The runs below seek the biaxial strain in the (001) plane at which SrPtGe3 (I4mm) has a density of 8.34 g/cm³, within 0.02 g/cm³. All of them were carried out with r2SCAN in VASP. Because runs are possible only at -4.5, -3, -1.5 and 0 %, any setting outside this list lies beyond what the data set can address.

Starting at 0 %, the value obtained is 8.07 g/cm³.

The result up to here was too low. Given that stretching a crystal usually lowers its density, the appropriate next setting was −1.5 %, and it gave 8.19 g/cm³.

A straight line through the last two runs reaches the target at about −3.4 %. The nearest available setting is −3 %, and the run there gives 8.33 g/cm³.

As this lies within the tolerance of the target, the search ended at this point.